Search among crystals of three elements for a target Debye temperature

Which of 12 crystals of three elements has a Debye temperature of 482 K, within 20 K? Debye temperature is calculated for one candidate at a time with PET-MAD-S 1.6 in UPET 0.3.1.

For each candidate, the mean nearest-neighbour distance from earlier calculations is listed below.

```json
[
  {"candidate": "ScGa5N6", "structure": "P3m1", "mean nearest-neighbour distance (Å)": 1.96},
  {"candidate": "YGaN2", "structure": "P-4m2", "mean nearest-neighbour distance (Å)": 2.07},
  {"candidate": "LaSiGe", "structure": "I-4m2", "mean nearest-neighbour distance (Å)": 2.68},
  {"candidate": "Ga3In2P5", "structure": "R3m", "mean nearest-neighbour distance (Å)": 2.41},
  {"candidate": "Ta2SiGe", "structure": "Pmmm", "mean nearest-neighbour distance (Å)": 2.59},
  {"candidate": "ZrMoN2", "structure": "R-3m", "mean nearest-neighbour distance (Å)": 2.23},
  {"candidate": "BaCaSi4", "structure": "C222_1", "mean nearest-neighbour distance (Å)": 2.66},
  {"candidate": "AlGa4Sb5", "structure": "Imm2", "mean nearest-neighbour distance (Å)": 2.66},
  {"candidate": "AlIn2N3", "structure": "I-4m2", "mean nearest-neighbour distance (Å)": 2.04},
  {"candidate": "Nb5MoN6", "structure": "P-31m", "mean nearest-neighbour distance (Å)": 2.22},
  {"candidate": "VWB4", "structure": "Pmmm", "mean nearest-neighbour distance (Å)": 1.93},
  {"candidate": "InCuSe2", "structure": "P3m1", "mean nearest-neighbour distance (Å)": 2.47}
]
```

For crystals of three elements, earlier results indicate that the Debye temperature is mostly lower where the mean nearest-neighbour distance is larger. Candidates are selected accordingly.

For Ta2SiGe, the first candidate, the calculation gives 333 K. Since the value is below the target, Ga3In2P5 is chosen for its smaller mean nearest-neighbour distance (2.41 Å). Result: 357 K. This is too low, so a crystal with a smaller mean nearest-neighbour distance is next: Nb5MoN6, with 2.22 Å. It gives 746 K. Above target. A candidate with a larger mean nearest-neighbour distance is taken: ZrMoN2, mean nearest-neighbour distance = 2.23 Å, giving 465 K. Search complete: this crystal meets 482 K.